# Crystals that contain oxygen: selection by Young's modulus

Search among 14 crystals that contain oxygen for a Young's modulus of 160.46 GPa (tolerance 6.00 GPa). Each candidate run separately, MACE-MPA-0 in MACE. Formation energy for each candidate, from earlier calculations:

| candidate | structure | formation energy (eV/atom) |
|---|---|---|
| Ca2SO | Pmma | -2.313 |
| NaCu4SO3 | P3m1 | -0.530 |
| Sr3ZrTiRuO9 | P3m1 | -2.863 |
| AlP3O9 | Cc | -2.522 |
| Mg4HfSnO8 | C2/m | -2.785 |
| GaCuSiSnO6 | R3 | -1.809 |
| HfCdSi2O7 | C2 | -2.881 |
| Ba3Ta2SnO9 | P-3m1 | -2.845 |
| CdGe2SnO7 | C2 | -1.719 |
| LiCu7O4 | C2/m | -0.668 |
| BaSrZrSnO6 | P4_2/mmc | -2.853 |
| Ba3Zr2SnO9 | P-3m1 | -3.044 |
| Sr2SnPbO6 | Fm-3m | -2.047 |
| MgGeSn2O6 | R3 | -1.803 |

Earlier results for crystals that contain oxygen show that a higher formation energy mostly goes with a lower Young's modulus. This guides the choice of candidates here.

Sr2SnPbO6 first. Result 106.93 GPa.

Below target, so lower formation energy next: Ba3Ta2SnO9, formation energy -2.845 eV/atom, gives 109.69 GPa.

This is too low, so the next candidate has a lower formation energy: Ba3Zr2SnO9, with -3.044 eV/atom. It gives 209.90 GPa.

Linear estimate puts the formation energy at about -2.946 eV/atom, so HfCdSi2O7 (-2.881 eV/atom) is next. It gives 147.57 GPa.

End of search, no crystal found. Bounds on formation energy implied by the results and the guiding rule: -3.044 eV/atom to -2.881 eV/atom. No untried candidate lies inside these bounds. Closest: HfCdSi2O7 (147.57 GPa).